The aim is to find which of 10 crystals of space group Cm that contain oxygen has a transverse speed of sound of 1.7 km/s, within 0.1 km/s. The transverse speed of sound is calculated for one candidate at a time with PBEsol in the unnamed code. For all candidates the mean atomic mass is known in advance. The values are:

```
candidate    mean atomic mass (u)
In4Te5O                       111
La4C4SO3                       57
LuY3O6                         54
TaNbAl2O8                      38
NbVMn2O7                       33
Sc2GeSnO7                      36
MgZnCdO3                       42
Mg2Zr3TiO10                    33
Mg2ZnCd3O6                     46
ScAlO3                         24
```

For crystals of space group Cm that contain oxygen, earlier results indicate that the transverse speed of sound is mostly lower when the mean atomic mass is higher. This rule guided the next choice.

The search begins with In4Te5O, which gives 1.4 km/s. Since the value is too low, the next candidate should have a lower mean atomic mass. La4C4SO3 (57 u) is chosen and gives 1.7 km/s. With this result the search is complete: this crystal is the one required.